Which of 14 crystals that contain nickel has a density of states near the Fermi level of 0.32 states/eV per atom, within 0.02 states/eV per atom? The density of states near the Fermi level is calculated with LDA in Elk 10.4.9, one candidate at a time. The crystal structures had been relaxed beforehand with a different method, r2SCAN.

The following table lists the mean atomic mass of each candidate, which is already known.

```
candidate   structure  mean atomic mass (u)
Ni2PtRuSi4         Pm                 65.73
NiSb        NiAs type                 90.23
AlNi2           P-3m1                 48.12
NiTe2       CdI2 type                104.63
Al5Ni3CuRu       P4mm                 47.56
Ni3Mo            Pmmn                 68.01
Al4CoNi2Cu       Pmmm                 43.47
ZrNi             Cmcm                 74.96
Ni3Cu3Sb2        Pmm2                 76.28
NiSi            P2_13                 43.39
Ni3Cu3Sn2        Pmm2                 75.52
NiSb         P6_3/mmc                 90.23
NiCu5Sn2         Amm2                 76.73
NiRuSi4        P4/mmm                 45.35
```

Among crystals that contain nickel, a higher mean atomic mass has in earlier results mostly gone with a higher density of states near the Fermi level. The search makes use of this.

First, ZrNi is calculated, giving 0.68 states/eV per atom. The result exceeds the target, so the search turns to a lower mean atomic mass. With NiSi, whose mean atomic mass is 43.39 u, the value is 0.33 states/eV per atom. The crystal therefore meets the requirement, and the search stops after two runs.